At which biaxial strain in the (001) plane does the density of Tl2SnCl6 (Fm-3m) reach 4.941 g/cm³, within 0.009 g/cm³? We answer this with r2SCAN calculations in the unnamed code. The choice is limited to -3.6, -2.4, -1.2 and 0 %, the only settings at which runs can be made.

At 0 %, the first result is 4.886 g/cm³. So far the result is too low. We know that stretching a crystal usually lowers its density, so we move to -2.4 % and get 5.004 g/cm³.

From the last two runs, a linear estimate puts the target at about -1.1 %. At -1.2 %, the nearest available setting, the result is 4.941 g/cm³. This meets the target within the tolerance, and the search ends.